Using VASP at the PBEsol level, we search for the strain along [111] under uniaxial stress at which the isotopically pure lattice thermal conductivity at 300 K of SiC (zinc blende) equals 430.0 W/(m K) within 8.0 W/(m K). In the present work, only the settings -3, -1.5, 0, +1.5 and +3 % were accessible to calculation.

We begin at 0 %, which gives 547.7 W/(m K).

The result exceeds the target. As the direction of the dependence is not yet known, a further run at +3 % is performed, yielding 430.6 W/(m K). With this result inside the tolerance, the search is complete after two runs in total.